I search for the biaxial strain in the (001) plane that brings the in-plane stress of Sc3TaO7 (C222_1) to 2.721 GPa ± 0.500 GPa, calculating with MACE-MPA-0 in MACE. The settings I can compute are limited to -2, -1, +1 and +2 %.

Starting at +2 %, I get 4.854 GPa.

So far the result is too high. Because more stretching needs more tensile stress, the next run used +1 %. It gives 2.504 GPa.

This result lies within the tolerance of the target, and I stop after two runs.

By interpolation, the setting for exactly 2.721 GPa is about +1.09 %.